One at a time, candidates from 12 crystals of space group Cc that contain selenium are calculated with PBEsol in the unnamed plane-wave code until one shows a band gap of 1.760 eV, within 0.090 eV. For all candidates, the mean atomic mass is known beforehand. It is listed below.

```
candidate   mean atomic mass (u)
MgZnSeS                     50.2
Mg2CdSe3                    66.3
BeCd2Se3                    78.5
Cu2SiSe3                    65.3
Al2TeSeS                    58.5
In2Se3                      93.3
ZnCd3HgSe5                  99.8
Ca2MgSe3                    56.9
MgCd2Se3                    81.0
GaCuSeS                     61.1
MgZnTeSe                    74.1
Hg3SeS2                    124.1
```

Previous results for crystals of space group Cc that contain selenium show mean atomic mass and band gap mostly moving in opposite directions, those with a higher mean atomic mass having a smaller band gap. This guides the selection. For Hg3SeS2, the first candidate, the calculated band gap is 0.000 eV. This is too low, so a crystal with a lower mean atomic mass comes next: MgCd2Se3, with a mean atomic mass of 81.0 u. It gives 1.139 eV. A straight line through the last two results puts the target at a mean atomic mass of about 57.5 u. Among the crystals left, Ca2MgSe3 comes nearest, with 56.9 u, and it gives 2.864 eV. A straight line through the last two results suggests a mean atomic mass near 72.3 u. MgZnTeSe, at 74.1 u, is the nearest remaining candidate and yields 1.706 eV. The value matches 1.760 eV within the tolerance, so this is the crystal sought.